Calculations with PBEsol in Quantum ESPRESSO are used to find which of 16 films that contain phosphorus has an electron affinity of 4.480 eV to within 0.040 eV, treating one candidate at a time. The table below lists the band gap of each candidate, as obtained in earlier calculations.

| candidate | crystal structure | film | band gap (eV) |
|---|---|---|---|
| In3As2P(11-20) | P3m1 | 4.3 Å | 1.591 |
| In3AsPN(11-20) | P3m1 | 6.0 Å | 0.492 |
| Al2SbP(11-20) | R3m | 8.2 Å | 0.839 |
| AlGa3InP5(11-20) | R3m | 3.9 Å | 1.852 |
| SrIn2P2(11-20) | P6_3/mmc | 8.2 Å | 0.363 |
| Al2GaIn3As3P3(010) | Cm | 6.1 Å | 0.429 |
| Al4InAs3P2(11-20) | R3m | 8.0 Å | 1.125 |
| Ga4InP5(11-20) | R3m | 3.9 Å | 1.774 |
| Al3Ga2P4N(010) | Cm | 3.7 Å | 2.282 |
| In2AsP(11-20) | R3m | 4.2 Å | 1.595 |
| AlGa2InP4(010) | Cm | 3.9 Å | 1.946 |
| ZnIn4P4S(11-20) | R3m | 8.2 Å | 1.271 |
| In2SbP(11-20) | R3m | 8.8 Å | 0.912 |
| Al5As4P(100) | I-4 | 13.4 Å | 0.342 |
| AlBPN(11-20) | R3m | 7.9 Å | 0.881 |
| GaIn4As3P2(11-20) | R3m | 8.4 Å | 1.052 |

Earlier results for films that contain phosphorus show that those with a larger band gap mostly have a smaller electron affinity. This guides the choice of candidates. For AlGa3InP5(11-20), the first candidate, the result is 3.798 eV. The result lies below the target. Moving to a smaller band gap, the next candidate is Al2SbP(11-20) (0.839 eV), which gives 4.322 eV. The straight line defined by the two most recent results reaches the target at a band gap near 0.534 eV. Accordingly, In3AsPN(11-20) is calculated next, its band gap of 0.492 eV being the closest among those left. The result is 4.509 eV. The result matches the target of 4.480 eV within the tolerance, so this crystal is the one sought, found after three runs.